# Search across crystals of two elements for a given mean nearest-neighbour distance

The aim is to find, among 10 crystals of two elements, one with a mean nearest-neighbour distance of 2.326 Å within 0.020 Å. Candidates are calculated one by one using LDA in VASP 6.6.1. For all candidates, the mean atomic mass is available in advance:

| candidate | mean atomic mass (u) |
|---|---|
| La2O3 (R-3) | 65.16 |
| WMo3 (P2/m) | 117.92 |
| TiW3 (P4/mmm) | 149.85 |
| CdO (rock salt) | 64.20 |
| PbC (WC type) | 109.61 |
| Al2Co (antifluorite) | 37.63 |
| AuSb2 (fluorite) | 146.83 |
| HfC (P3m1) | 95.25 |
| NiRu5 (P-6m2) | 94.01 |
| V3Au (Pm-3n) | 87.45 |

The search draws on a trend seen in earlier results for crystals of two elements, where a higher mean atomic mass mostly comes with a larger mean nearest-neighbour distance. First, V3Au is calculated, giving 2.455 Å. Since the value is too high, La2O3 is tried next because of its lower mean atomic mass of 65.16 u. Its result is 2.355 Å. Linear estimate for the mean atomic mass at the target: about 58.70 u. Nearest remaining candidate: CdO, at 64.20 u, giving 2.328 Å. With this result inside the tolerance, the crystal sought has been found.